Among 10 crystals of four elements, a crystal with a maximum zone-centre phonon frequency without LO shift of 816 cm⁻¹ within 30 cm⁻¹ is sought. The maximum zone-centre phonon frequency without LO shift is calculated for one candidate at a time, with MACE-MPA-0 in MACE. Values of mean atomic mass, already known, are tabulated for the candidates below.

```
candidate	structure	mean atomic mass (u)
NbAg2AuO4	P-6m2	71.2
Sc2ZrPbO6	R32	48.4
Na2ScTa2O8	P4/mmm	44.7
Zr3HfS4O4	Cmmm	53.7
Al3Cu3AgPt5	P2/m	112.9
FeCuC2O6	R-3	23.9
YAlInN3	P2_1	45.5
TaRuWMo	F-43m	140.5
RuMoSi2Ge2	Amm2	66.4
LuTaSi2O8	I-4m2	45.0
```

A trend is known from earlier results for crystals of four elements: a higher mean atomic mass mostly goes with a lower maximum zone-centre phonon frequency without LO shift. It is applied here to guide the choice.

A value of 620 cm⁻¹ is calculated for the first candidate, Zr3HfS4O4.

With the result too low, FeCuC2O6 is calculated next, as its mean atomic mass of 23.9 u is lower. The value obtained is 1315 cm⁻¹.

A straight-line estimate through the last two results gives a mean atomic mass of about 45.3 u. The nearest remaining candidate, YAlInN3 at 45.5 u, yields 640 cm⁻¹.

By linear estimate, the target corresponds to a mean atomic mass of about 39.9 u. The next candidate is therefore Na2ScTa2O8, whose mean atomic mass is 44.7 u. It gives 822 cm⁻¹.

The target of 816 cm⁻¹ is met, so this is the crystal that was looked for.